Finding a crystal with a given effective hole mass among crystals that contain magnesium

Among 16 crystals that contain magnesium, we look for one whose effective hole mass equals 0.17 mₑ to within 0.04 mₑ. The effective hole mass is calculated with PBEsol in VASP, one candidate after another.

The following table summarises the band gap for all candidates, as obtained in earlier calculations.

```
candidate      structure  band gap (eV)
LaLuMgSe4           I4mm           1.01
MgZnSnSe4           Ama2           1.13
Mg3HgS4            P-4m2           1.77
MgPb2TeSe2         P-3m1           0.35
Mg2ZnCd2Se2S3         Cm           1.48
Mg5TeSe2S2            Cm           1.70
Mg2BeCd2HgTe6         Pm           1.08
Mg3ZnO4             R-3m           3.26
MgCdSe2            I-42d           1.49
MgCdHgTe3           C222           0.58
MgZn6HgS8           P3m1           1.09
Mg3ZnSe4              Cm           2.01
Mg2ZnCdO4           Pmm2           1.27
Mg3Zn2CdSe6         P3m1           1.22
MgCdS2             I-42d           2.10
MgCrO4              Cmcm           2.31
```

Since earlier results for crystals that contain magnesium mostly pair a larger band gap with a larger effective hole mass, we can use the band gap to steer the search among these candidates.

Beginning with MgZn6HgS8, we find an effective hole mass of 0.52 mₑ. Since the result is too high, MgCdHgTe3 comes next. Its band gap of 0.58 eV is smaller. The calculation gives 0.16 mₑ. Since this is within the tolerance of the target, this crystal is the one we were looking for.